The band gap of YCuO2 (R-3m) as a function of biaxial strain in the (0001) plane

This section follows a search for the biaxial strain in the (0001) plane at which the band gap of YCuO2 (R-3m) equals 2.521 eV within 0.010 eV, using PBEsol in FLEUR. It is worth keeping in mind that the runs are limited to a fixed set of settings, namely 0, +0.8, +1.6 and +2.4 %.

The search begins at 0 %, where the value is 2.596 eV.

Since the first run, made at the end of the range, gave a value that was too high, every setting that could lower it lies on the same side. We take +1.6 % next and find 2.500 eV.

With the target between the values at 0 % and +1.6 %, the next setting is +0.8 %, between the two, and the result is 2.550 eV.

At this point the target of 2.521 eV is bracketed by the neighbouring settings +0.8 % and +1.6 %, yet both results still miss the tolerance. The closest result belongs to +1.6 %, namely 2.500 eV. If we join the two results by a straight line, it crosses the target at about +1.26 %.